# Search among crystals of space group Cc for a given band gap

Among 10 crystals of space group Cc, one is sought whose band gap lies within 0.100 eV of 2.080 eV. Each candidate is calculated in turn with LDA in SIESTA.

The mean nearest-neighbour distance of each candidate is known from earlier calculations and is listed below.

<table>
<tr><th>candidate</th><th>mean nearest-neighbour distance (Å)</th></tr>
<tr><td>AlGaPbO4</td><td>1.8511</td></tr>
<tr><td>TiSiN2O</td><td>1.7033</td></tr>
<tr><td>Si3Ge</td><td>2.3525</td></tr>
<tr><td>AlAgSeS</td><td>2.3408</td></tr>
<tr><td>InAgSeS</td><td>2.4909</td></tr>
<tr><td>Nb4AsP3</td><td>2.5167</td></tr>
<tr><td>GaAgSeS</td><td>2.3609</td></tr>
<tr><td>Zn3SeS2</td><td>2.3265</td></tr>
<tr><td>AsNO</td><td>1.7658</td></tr>
<tr><td>VMnPN</td><td>1.9756</td></tr>
</table>

Earlier results for crystals of space group Cc show that those with a larger mean nearest-neighbour distance mostly have a smaller band gap. This guides the choice of candidates.

The calculation of Nb4AsP3, as first candidate, yields 0.000 eV.

The result falls short of the target. The next candidate therefore has a smaller mean nearest-neighbour distance: VMnPN (1.9756 Å), which gives 0.000 eV.

This is too low, so a crystal with a smaller mean nearest-neighbour distance is taken next: TiSiN2O, with 1.7033 Å. It gives 2.505 eV.

Joining the two latest results by a straight line places the target near a mean nearest-neighbour distance of 1.7495 Å. AsNO, with 1.7658 Å, is the nearest remaining candidate and yields 2.119 eV.

That identifies the crystal in question, and the search stops here.